### Finding the pressure that gives BeSe (zinc blende) the right Grüneisen parameter

Calculations with PBEsol in Quantum ESPRESSO 7.5 are used to track down the pressure at which the Grüneisen parameter of BeSe (zinc blende) comes to 0.680, allowing a margin of 0.010. Because runs can only be performed at 0, 4, 8 and 12 GPa, the question comes down to choosing among these settings.

To begin with, a run at 0 GPa gives 0.830. The search began at the edge of the range, where the result turned out too high. That narrowed the options to settings on one side only, and the following run, with 4 GPa, gives 0.764.

On a linear estimate, the target lies at about 9.1 GPa. The nearest setting that can be used is 8 GPa, and it gives 0.699. That moved in the right direction without quite getting there, and a run further on at 12 GPa gives 0.645. The search closes without a match. The target of 0.680 lies between the results for 8 GPa and 12 GPa, two adjacent settings, but both miss by more than the tolerance allows. Of the pair, 8 GPa comes nearest with 0.699. Interpolating linearly between them puts the target at about 9.4 GPa.